### Search for a target mean nearest-neighbour distance among crystals of space group P3m1

From a set of 12 crystals of space group P3m1, a crystal with a mean nearest-neighbour distance of 3.01 Å, within 0.03 Å, is to be found. For this, SevenNet-0 calculations in SevenNet are carried out on one candidate after another.

The mean atomic mass is already known for each candidate and is listed in the following table.

```json
[
  {"candidate": "Cd5HgSe2S4", "mean atomic mass (u)": 87.40},
  {"candidate": "Zn5PbSe6", "mean atomic mass (u)": 83.99},
  {"candidate": "GeSnPbC", "mean atomic mass (u)": 102.64},
  {"candidate": "YAl4BN6", "mean atomic mass (u)": 24.31},
  {"candidate": "AlGaSbAs", "mean atomic mass (u)": 73.35},
  {"candidate": "TaNbCN", "mean atomic mass (u)": 74.97},
  {"candidate": "Al6PN5", "mean atomic mass (u)": 21.91},
  {"candidate": "MgCd2CoO4", "mean atomic mass (u)": 46.51},
  {"candidate": "CaAlCuSb2", "mean atomic mass (u)": 74.83},
  {"candidate": "Mn3Cu3Sb2As", "mean atomic mass (u)": 74.88},
  {"candidate": "Al2Ga4PN5", "mean atomic mass (u)": 36.16},
  {"candidate": "SnPb2SeS2", "mean atomic mass (u)": 112.70}
]
```

Among crystals of space group P3m1, earlier results indicate that a higher mean atomic mass mostly goes with a larger mean nearest-neighbour distance. The search uses this as a guide.

Beginning with Cd5HgSe2S4, the calculation yields a mean nearest-neighbour distance of 2.59 Å. The result lies below the target. Moving to a higher mean atomic mass, the next candidate is SnPb2SeS2 (112.70 u), which gives 2.99 Å. The result matches the target of 3.01 Å within the tolerance, so this crystal is the one sought, found after two runs.